# Matching a target maximum gap near the Fermi level within point defects in crystals that contain silicon

The search looks among 9 point defects in crystals that contain silicon for one with a maximum gap near the Fermi level of 0.56 eV, to within 0.04 eV. Candidates are calculated one after the other with r2SCAN in GPAW 26.7.0.

The following values of distance to the site's neighbours come from earlier calculations on the candidates.

| candidate | crystal structure | defect | mean distance to neighbours (Å) |
|---|---|---|---|
| Si5Ge7 | P3m1 | Sb-doped, cell of 36 atoms | 2.62 |
| Si3Ge | Pmma | Ga-doped, cell of 32 atoms | 2.41 |
| Si4Ge3 | Cm | 12.5% P | 2.38 |
| MgSiN2 | Pna2_1 | 25% Sb | 2.10 |
| SiC | P6_3mc | P-doped, cell of 32 atoms | 2.17 |
| Si7Sn | P-43m | In-doped, cell of 32 atoms | 2.56 |
| Si5Sn | P3m1 | As-doped, cell of 24 atoms | 2.43 |
| SiSn | P3m1 | 8.33% Al | 2.64 |
| SiGe3 | P3m1 | Sb-doped, cell of 36 atoms | 2.61 |

For point defects in crystals that contain silicon, earlier results suggest that the maximum gap near the Fermi level is mostly smaller where the distance to the site's neighbours is larger. The choice of candidates follows this trend. Starting with Ga-doped Si3Ge, the maximum gap near the Fermi level comes out at 0.47 eV. The result is below the target. The next candidate, Si4Ge3 with 12.5% P, has a smaller distance to the site's neighbours of 2.38 Å and gives 0.49 eV. The value falls short of the target. Next is P-doped SiC, which has a smaller distance to the site's neighbours (2.17 Å), and it gives 1.15 eV. The search ended without a match. Judging by the results so far and the rule that guided the search, the wanted crystal should have a distance to the site's neighbours between 2.17 Å and 2.38 Å, but none of the untried candidates falls in that range. The closest result was that of Si4Ge3 with 12.5% P, at 0.49 eV.